Among 10 crystals that contain sulfur, a crystal with a Grüneisen parameter of 0.358 within 0.040 is sought. The Grüneisen parameter is calculated for one candidate at a time, with PBEsol in VASP 6.6.1.

The table below lists the formation energy of each candidate, taken from earlier calculations.

```
candidate  structure  formation energy (eV/atom)
YSc3S4         Pm-3m                      -2.001
KLuS2           R-3m                      -1.882
CdHg3S4           Cm                      -0.283
Cd4Se3S        P-43m                      -0.571
NbCu3S4        P-43m                      -0.628
AlGaCdS4         I-4                      -0.836
MgCd2S3         Imm2                      -0.884
Cd4TeS3           Cm                      -0.525
Cd4SeS3        P-43m                      -0.600
MgS         wurtzite                      -1.422
```

Among crystals that contain sulfur, a higher formation energy has mostly gone with a smaller Grüneisen parameter in earlier results. The choice of candidate is guided by this. The search starts with NbCu3S4, which gives 0.853. A higher formation energy is sought because the last value is too high. The candidate Cd4TeS3 (-0.525 eV/atom) is taken and gives 0.361. The target of 0.358 is met, so this is the crystal that was looked for.